**Screening crystals of space group Fd-3m for a target density**

Among 11 crystals of space group Fd-3m, one with a density of 1.988 g/cm³ (tolerance 0.200 g/cm³) is sought. The density is calculated candidate by candidate using SevenNet-l3i5 in SevenNet. The table below gives the known mean atomic mass of every candidate.

```
candidate  mean atomic mass (u)
SiO2                         20
La2Zr2O7                     52
Ni3O4                        34
LiIn                         61
Hf3N4                        84
SnS2                         61
Ni3S4                        43
Ta2Cd2O7                     64
Co                           59
AuPb4                       205
Co3S4                        44
```

For crystals of space group Fd-3m, previous results suggest that the density is mostly higher when the mean atomic mass is higher, and the candidates are chosen with this in mind. Starting with AuPb4, the result is 10.227 g/cm³. Since this lies above the target, the next candidate is La2Zr2O7, with a lower mean atomic mass of 52 u. It gives 5.883 g/cm³. As the result is too high, the search moves to a lower mean atomic mass, choosing SiO2 (20 u). This gives 1.923 g/cm³. This is the crystal being sought, so the search ends here.